**Matching a target maximum zone-centre phonon frequency without LO shift within a set of crystals that contain tantalum**

The task: find, among 14 crystals that contain tantalum, one with a maximum zone-centre phonon frequency without LO shift of 834 cm⁻¹, to within 20 cm⁻¹. Each candidate is calculated separately with PET-OMat-S in UPET.

We already have the mean atomic mass for all candidates. They are listed here.

| candidate | structure | mean atomic mass (u) |
|---|---|---|
| TaAl6W | Cmmm | 65.8 |
| TaMoN | R3m | 97.0 |
| TaAl10Cu | R-3 | 42.9 |
| Ta2Nb3CN4 | I4/mmm | 70.9 |
| TaNb6N7 | R-3 | 59.7 |
| TaSi4C5 | R3m | 35.3 |
| TaNi6Si4 | P-6m2 | 58.7 |
| TaAl2 | fluorite | 78.3 |
| Ta2NbBiO10 | Pm | 58.8 |
| Ta3NbP4 | Pmm2 | 95.0 |
| Ta2AlAg | Pmmm | 124.2 |
| Zr2HfTaSi4 | Pmm2 | 81.8 |
| ScTaPd2Ge2 | R3m | 97.3 |
| Li2TaSbO6 | R-3 | 41.3 |

We use a trend from earlier results. In crystals that contain tantalum, the maximum zone-centre phonon frequency without LO shift is mostly lower when the mean atomic mass is higher.

1. We start with TaNi6Si4. The result is 445 cm⁻¹.
2. Below the target. Next candidate: TaSi4C5, with a lower mean atomic mass of 35.3 u. Result: 844 cm⁻¹.

That matches the target. The search stops here.